A crystal among crystals of space group P4/mmm that contain oxygen with the target volume per atom

The question was which of these 10 crystals of space group P4/mmm that contain oxygen reaches a volume per atom of 14.530 Å³, give or take 0.100 Å³. I worked through them one by one with WC in SIESTA. I already had the mean atomic mass for all of them:

```
candidate	mean atomic mass (u)
MgZnO2	30
TiNbPb2O6	65
K2TaNbO6	45
CaFeO2	32
BaSrTi2O6	42
NaHf2BiO6	68
La2GePbO6	65
BaSn2PbO6	68
SrFeO2	44
Sr2MnCoO5	41
```

I chose with one rule in mind: for crystals of space group P4/mmm that contain oxygen, earlier results show the mean atomic mass and the volume per atom mostly rise together, so a higher mean atomic mass points to a larger volume per atom. The first candidate was CaFeO2. Its volume per atom is 11.463 Å³. That was too low. I tried La2GePbO6 next, with a mean atomic mass of 65 u, which is higher, and found 14.502 Å³. So this is the crystal I was looking for, and I stopped after two runs.